# Looking for a crystal with a chosen band gap among crystals that contain fluorine

In this part I wanted to find out which of 9 crystals that contain fluorine has a band gap of 9.028 eV, within 0.300 eV. I calculated the band gap for one candidate at a time with GLLB-SC in GPAW 26.7.0. For the geometry of each crystal I used structures relaxed earlier with PBEsol.

For every candidate the mean atomic mass was known beforehand, as shown in the table.

```
candidate  structure  mean atomic mass (u)
ScF3            R-3c                 25.49
BaCuSF        P4/nmm                 62.98
BaCdF4        P4/mmm                 54.29
SrCdSbF       P4/nmm                 85.20
CdF2        fluorite                 50.14
Li4Cl3F        Pm-3m                 19.14
Cd3Br4F2      I4/mmm                 77.20
Rb2PdF6        Fm-3m                 43.48
Mg3CdF8         Pmmm                 28.11
```

For crystals that contain fluorine, earlier results suggest that the band gap is mostly smaller when the mean atomic mass is higher. I used this rule to pick candidates.

I started with ScF3, which gave 11.124 eV. Because the result was too high, I looked for a higher mean atomic mass and chose Rb2PdF6 at 43.48 u. I got 4.085 eV. I drew a straight line through my last two results, which reaches the target at a mean atomic mass of roughly 30.85 u. I therefore chose Mg3CdF8, whose mean atomic mass is 28.11 u, and got 8.588 eV. In the end, the search gave no crystal in the range I needed. My results and the search rule placed the wanted mean atomic mass between 25.49 u and 28.11 u, and none of the candidates still open to me has a value there. The nearest result I obtained belongs to Mg3CdF8, with 8.588 eV.